**A target formation energy among crystals that contain molybdenum**

Which of 11 crystals that contain molybdenum has a formation energy of -0.63 eV/atom, within 0.03 eV/atom? To answer this, PBE+D3(BJ) calculations are run in VASP on one candidate after another. For each candidate, the mean nearest-neighbour distance is already known from earlier calculations. These values are listed below.

<table>
<tr><th>candidate</th><th>structure</th><th>mean nearest-neighbour distance (Å)</th></tr>
<tr><td>TiMo3Se4S4</td><td>Pm</td><td>2.4416</td></tr>
<tr><td>MoTeSe</td><td>Pnma</td><td>2.6230</td></tr>
<tr><td>Mo2PS2</td><td>R-3m</td><td>2.4018</td></tr>
<tr><td>Nb2Mo2Se7S</td><td>P3m1</td><td>2.5399</td></tr>
<tr><td>MoSnSe2S2</td><td>R3m</td><td>2.5516</td></tr>
<tr><td>TaW2MoSe8</td><td>P3m1</td><td>2.5484</td></tr>
<tr><td>NbMoS4</td><td>Cm</td><td>2.4155</td></tr>
<tr><td>WMoS4</td><td>Pmma</td><td>2.4015</td></tr>
<tr><td>NbW2MoSe8</td><td>P3m1</td><td>2.5478</td></tr>
<tr><td>ReWMo2S8</td><td>Cm</td><td>2.3937</td></tr>
<tr><td>TaNbMo2S8</td><td>Imm2</td><td>2.4301</td></tr>
</table>

Earlier results suggest a useful rule for crystals that contain molybdenum: where the mean nearest-neighbour distance is larger, the formation energy is mostly higher as well. The search followed this rule in choosing candidates.

1. For NbMoS4, the first candidate, the formation energy is -1.08 eV/atom.
2. The value falls short of the target, and the search therefore moves to a larger mean nearest-neighbour distance. For MoSnSe2S2, with a mean nearest-neighbour distance of 2.5516 Å, the result is -0.39 eV/atom.
3. With the result too high, TiMo3Se4S4 is chosen next for its smaller mean nearest-neighbour distance of 2.4416 Å. It gives -0.89 eV/atom.
4. With the result too low, Nb2Mo2Se7S is chosen next for its larger mean nearest-neighbour distance of 2.5399 Å. It gives -0.78 eV/atom.
5. Since the result lies below the target, the next candidate should have a larger mean nearest-neighbour distance. This is TaW2MoSe8, with 2.5484 Å, and its calculation gives -0.64 eV/atom.

This value meets the target within the tolerance, so this crystal is the one being looked for.